**Choosing the biaxial strain in the (001) plane for a target density in GaIn3As3P (Pmm2)**

For GaIn3As3P (Pmm2), we search for the biaxial strain in the (001) plane that gives a density of 5.44 g/cm³, with a tolerance of 0.01 g/cm³. The calculations use PBEsol in VASP. The available settings are -3, -2, -1 and 0 %. Nothing in between can be computed.

The first run, at 0 %, gives 5.33 g/cm³. We know that stretching a crystal usually lowers its density. With the current value too low, that points towards −2 %, and the run there gives 5.44 g/cm³. The result lies within the tolerance, which completes the search.